A target mean nearest-neighbour distance of 1.655 Å for Si2N2O (Cmc2_1), within 0.001 Å, is approached by varying the thickness of a film with (110) faces, with each run computed using r2SCAN in VASP. Only the settings 4.7, 9.4, 14.2 and 18.9 Å were accessible to the calculations.

A value of 1.647 Å results from the initial calculation at 9.4 Å. Being too low, this value is followed by a second run at 14.2 Å, which is needed to determine the direction of change and gives 1.652 Å. The last step went in the right direction but not far enough, so 18.9 Å is tried next, giving 1.655 Å. This result is within the tolerance, so the search was concluded.